### Tuning the mean nearest-neighbour distance of NaLaTi2O6 (P4/mmm) by biaxial strain in the (110) plane

The aim was to find the biaxial strain in the (110) plane at which NaLaTi2O6 (P4/mmm) attained a mean nearest-neighbour distance of 2.0967 Å within 0.0020 Å. Calculations were performed with r2SCAN in VASP 6.6.1. Only the settings -1, 0, +1 and +2 % were available for the calculations.

The search began at -1 %, which gave 2.0720 Å. It is known that stretching a crystal usually moves its atoms apart. As the current value was too low, 0 % was tried next and yielded 2.0841 Å. Drawing a straight line through the last two points gave an estimate of about +1.0 %. The nearest available setting was +1 %, which gave 2.0918 Å. A linear estimate from the last two runs placed the target near +1.6 %. The run at +2 %, the closest available setting, yielded 2.0995 Å. The search ended without a match. The neighbouring settings +1 % and +2 % bracketed the target of 2.0967 Å, yet both results were outside the tolerance. +2 % came closest, at 2.0995 Å, and a straight line between the two results reached the target at roughly +1.6 %.